Search among 10 crystals of space group Cm for a mean nearest-neighbour distance of 2.2081 Å, tolerance 0.0300 Å. Each candidate run separately with PBE in CP2K.

Known mean atomic mass for each candidate:

```
candidate    mean atomic mass (u)
VW3CN3                         82
Si2Ge2PbC                      70
Sc3GaIn2N6                     43
In4SbAs3                      101
Ga3In3Sb5As                   103
SiSnC                          53
HfTi2NbO8                      41
Al2GaAs3                       58
YSc3GaN5                       36
VW2Si3Ge3                      80
```

We pick using a trend seen before in crystals of space group Cm. Those with a higher mean atomic mass mostly have a larger mean nearest-neighbour distance. The trend is not assumed beyond crystals of space group Cm.

1. Began with In4SbAs3, which gives 2.7063 Å.
2. Too high. Next comes Al2GaAs3, whose mean atomic mass is lower at 58 u. Its result is 2.4852 Å.
3. Over target, so lower mean atomic mass next. Candidate YSc3GaN5, mean atomic mass 36 u. Result: 2.1974 Å.

So this crystal meets the target of 2.2081 Å. Search finished after three runs.